A mean nearest-neighbour distance of 2.557 Å, within 0.003 Å, was sought for WMoSi4 (C2/m) by varying the thickness of a film with (100) faces. All runs were performed with PBEsol in Quantum ESPRESSO. Results can be obtained at 3.9, 7.8, 11.7 and 15.6 Å, and at no other settings.

A first run was made at 11.7 Å and gave 2.549 Å. As the value was too low and the direction of change was not yet known, a second run was made at 7.8 Å. It gave 2.532 Å. As the value moved away from the target, the next run was placed at 15.6 Å, on the other side. It gave 2.559 Å. This result is within the tolerance, so the search was concluded.

The runs described above are listed in the following table in the order in which they were performed.

<table>
<tr><th>thickness (Å)</th><th>mean nearest-neighbour distance (Å)</th></tr>
<tr><td>11.7</td><td>2.549</td></tr>
<tr><td>7.8</td><td>2.532</td></tr>
<tr><td>15.6</td><td>2.559</td></tr>
</table>